Using PBE+D3(BJ) in SIESTA 5.4.2, we calculate the minimum optical phonon frequency of 14 crystals that contain mercury one by one until we find a value within 0.9 cm⁻¹ of 22.8 cm⁻¹. The table below lists the mean nearest-neighbour distance of each candidate, taken from earlier calculations.

\begin{tabular}{lrr}
\hline
candidate & structure & mean nearest-neighbour distance (Å) \\
\hline
ZnCdHgS3 & P3m1 & 2.454 \\
HgPbTeSe & R3m & 2.795 \\
MgHgTeSe & R3m & 2.670 \\
ZnHgS2 & P3m1 & 2.402 \\
CdHgTeSe & P3m1 & 2.720 \\
ZnHgSeS & P3m1 & 2.441 \\
MgHg3Te2S2 & P3m1 & 2.629 \\
Mg2HgTe2Se & P3m1 & 2.701 \\
MgZn2HgSe4 & Pmm2 & 2.495 \\
CsHgSb & P6\_3/mmc & 3.208 \\
Mg3HgO4 & Cmmm & 2.151 \\
Cd2HgSeS2 & P3m1 & 2.573 \\
ZnCdHgSe3 & P3m1 & 2.581 \\
Zn3HgS4 & P-4m2 & 2.378 \\
\hline
\end{tabular}

For crystals that contain mercury, previous results indicate that the minimum optical phonon frequency mostly falls as the mean nearest-neighbour distance rises: a larger mean nearest-neighbour distance tends to mean a lower minimum optical phonon frequency. The choice of candidate follows this trend.

The calculation for Mg3HgO4, our first candidate, returns 111.0 cm⁻¹.

Too high. We move to a crystal with a larger mean nearest-neighbour distance, namely CsHgSb (3.208 Å), which gives 22.4 cm⁻¹.

This crystal falls within the tolerance of the target, so the search ends with it.